# The pressure needed for a chosen volume per atom in SnPb3 (P3m1)

The question is at which pressure the volume per atom of SnPb3 (P3m1) reaches 36.9 Å³, within 0.1 Å³. We answer it with LDA calculations in VASP 6.6.1. The available runs are at 0, 0.5, 1 and 1.5 GPa only.

The first calculation is at 0.5 GPa, and it gives 37.8 Å³. The value so far is too high. Since pressure lowers the volume per atom, the next setting to try is 1.5 GPa, and it gives 36.8 Å³. The result matches 36.9 Å³ within the tolerance, which ends the search after two runs.